The share of Al replaced by In at which the longitudinal speed of sound of Al6SbAs3P2 (Cm) reaches 4.12 km/s, within 0.07 km/s, is determined from calculations with PET-MAD-S 1.6 in UPET 0.3.1. Runs can be carried out at 16.7, 66.7, 83.3 and 100 % and at no other settings.

Starting at 66.7 %, the calculation yields 4.57 km/s. This value is too high. Since a single run does not show in which direction the setting must be changed, a second calculation is performed at 100 %, which gives 4.13 km/s. The result therefore agrees with the target of 4.12 km/s within the tolerance, so no further runs were made. In total, two runs were required.